The net spin moment per atom is to be calculated, candidate by candidate, for 12 crystals of space group P2_1 until one matches 0.123 μB within 0.020 μB. All runs use PBEsol in the unnamed plane-wave code. Earlier calculations give the mean nearest-neighbour distance of each candidate:

```
candidate	mean nearest-neighbour distance (Å)
NbMnSi2	2.38
Fe2SiGe	2.30
NbMnSn2	2.71
NbVO4	2.00
MnGaFeAs	2.35
MnReGe2	2.41
NbMnGe2	2.49
CrCoSi2	2.29
HfVO4	1.97
FeMoSi2	2.33
CoRuSiGe	2.34
CoRuSi2	2.32
```

Among crystals of space group P2_1, previous calculations indicate that those with a larger mean nearest-neighbour distance tend to have a larger net spin moment per atom. The search uses this trend. The search begins with NbMnSi2. Its calculated net spin moment per atom is 0.260 μB. This is too high, so a crystal with a smaller mean nearest-neighbour distance follows: CrCoSi2, with 2.29 Å. It gives 0.117 μB. This crystal meets the target of 0.123 μB within the tolerance, so the search stops here.